We want the biaxial strain in the (001) plane at which Li5PS4Cl2 (Amm2) has an effective hole mass of 1.54 mₑ, give or take 0.01 mₑ. The runs below use r2SCAN in VASP. Only the following settings are available for the runs: -1, -0.5, 0 and +0.5 %.

At 0 % the result is 1.48 mₑ. This falls short of the target. To find out which way to move, the next run is at -0.5 %, and it comes out at 1.42 mₑ. The linear estimate through the last two runs is about +0.50 %. Running the nearest setting, +0.5 %, gives 1.54 mₑ. The result is within the tolerance around the target, which ends the search after three runs.